Here is the question. Which of these 12 crystals of space group P-6m2 has a mean nearest-neighbour distance of 2.10 Å, within 0.04 Å? We calculate the mean nearest-neighbour distance one candidate at a time, with r2SCAN in VASP 6.6.1. Before any run, we have the mean atomic mass of each candidate. It is listed below.

\begin{tabular}{lr}
\hline
candidate & mean atomic mass (u) \\
\hline
RhRu7 & 101 \\
HfCo6Si3Ge3 & 64 \\
Ag3Pd3Sn2 & 110 \\
Ca2Sc2As2C & 47 \\
ZnGa2GeO6 & 37 \\
Cu2PdSn & 88 \\
VMoN2 & 44 \\
KBaGeO3F & 45 \\
Zr2SO & 58 \\
Lu4AsPSe3 & 116 \\
RbCdHCO3 & 37 \\
ZrTiVN & 51 \\
\hline
\end{tabular}

Here is a rule of thumb for crystals of space group P-6m2. When the mean atomic mass is higher, the mean nearest-neighbour distance is mostly larger, too. Earlier results support this, and we use it to choose.

The first candidate is Cu2PdSn. Its mean nearest-neighbour distance comes out at 2.50 Å.

Too high. We move to Zr2SO, whose mean atomic mass is lower at 58 u. That gives 2.46 Å.

That is too high. So we want a crystal whose mean atomic mass is lower. We take ZnGa2GeO6, with a mean atomic mass of 37 u. It gives 1.88 Å.

Draw a straight line through the last two results. It puts the target at a mean atomic mass of about 45 u. Of the crystals left, KBaGeO3F comes nearest, at 45 u. It gives 2.09 Å.

This meets 2.10 Å within the tolerance. So the search has found its crystal.